The question now is which of 12 films that contain phosphorus has a work function of 2.68 eV, to within 0.08 eV. I calculate the work function with PBEsol in the unnamed plane-wave code, one candidate at a time. For each candidate the mean nearest-neighbour distance is already available from earlier calculations. I list them here.

| candidate | crystal structure | film | mean nearest-neighbour distance (Å) |
|---|---|---|---|
| Sr3P2(10-10) | P-3m1 | 4.4 Å | 2.935 |
| In5Bi2P3(100) | I-4m2 | 6.6 Å | 2.623 |
| SrPdP(11-20) | P6_3/mmc | 6.1 Å | 2.577 |
| AlBP2(100) | C2/m | 11.8 Å | 2.004 |
| MgCu4P2(001) | P4_2/mnm | 3.7 Å | 2.255 |
| ScP(11-20) | P6_3/mmc | 7.4 Å | 2.538 |
| Cu2PS4(100) | I-42m | 13.3 Å | 2.104 |
| VP(11-20) | NiAs type | 12.4 Å | 2.324 |
| TiWPC(11-20) | R3m | 4.7 Å | 2.179 |
| CdGeAsP(11-20) | R3m | 6.1 Å | 2.411 |
| TaWMoP3(010) | Amm2 | 9.7 Å | 2.436 |
| Sc2BiP(11-20) | P6_3/mmc | 9.4 Å | 2.635 |

For films that contain phosphorus, I know from earlier results that the work function mostly falls as the mean nearest-neighbour distance rises. Where I need a smaller work function, I pick a candidate whose mean nearest-neighbour distance is larger.

1. My first choice is TiWPC(11-20), with a result of 4.41 eV.
2. Since the value lies above the target, I choose a crystal with a larger mean nearest-neighbour distance. This is Sc2BiP(11-20) (2.635 Å), which gives 3.64 eV.
3. The result is too high. The next candidate should have a larger mean nearest-neighbour distance, so I take Sr3P2(10-10), with 2.935 Å, and obtain 2.73 eV.

This is close enough to the target of 2.68 eV, so I stop here with this crystal after three runs.